Which share of Bi replaced by Y gives BiCl3 (ReO3 type) a lattice parameter a of 5.307 Å, within 0.006 Å? Calculations with PET-MAD-S 1.6, carried out in UPET 0.3.1, settle this. Runs can be carried out at 0, 25, 50, 75 and 100 %, and at no other setting.

The initial run is made at 50 % and gives 5.344 Å. The value so far exceeds the target. To find the direction, a second run is made at 0 %, which gives 5.401 Å. Fitting a straight line through the last two runs suggests about 82 %. At 75 %, the nearest available setting, the value is 5.309 Å. The target of 5.307 Å is thus met within the tolerance. The search ends after three runs.